Screening crystals of space group Pm-3m for a target linear thermal expansion coefficient at 300 K

Among 12 crystals of space group Pm-3m, the aim is to find one whose linear thermal expansion coefficient at 300 K is 11.4 ×10⁻⁶/K, within 1.0 ×10⁻⁶/K. Each candidate is calculated in turn with PBEsol using Quantum ESPRESSO.

The candidates and their Debye temperature, as found in earlier calculations, are as follows.

| candidate | elastic Debye temperature (K) |
|---|---|
| Sc3InC | 535.65 |
| LiAg3Br4 | 167.43 |
| Zr3HfN4 | 622.72 |
| Sc3HfN4 | 759.86 |
| Sc4As3P | 438.53 |
| Rb4Br3Cl | 145.37 |
| InNi3N | 424.76 |
| Ni3IrSi8 | 463.14 |
| K4HCl3 | 251.26 |
| CsRb3Br4 | 130.24 |
| YPb3S4 | 201.93 |
| Ba3SrS4 | 269.24 |

Among crystals of space group Pm-3m, a higher Debye temperature has mostly gone with a smaller linear thermal expansion coefficient at 300 K in earlier results, and the search uses this as a guide. First, Zr3HfN4 is calculated. Its linear thermal expansion coefficient at 300 K is 6.1 ×10⁻⁶/K. That is too low, so a crystal with a lower Debye temperature comes next: Sc3InC, whose Debye temperature is 535.65 K. It gives 8.1 ×10⁻⁶/K. Joining the last two results with a straight line points to a Debye temperature of roughly 391.98 K. Of those left, InNi3N, at 424.76 K, is nearest. It gives 11.0 ×10⁻⁶/K. That matches the target of 11.4 ×10⁻⁶/K, and the search stops with this crystal.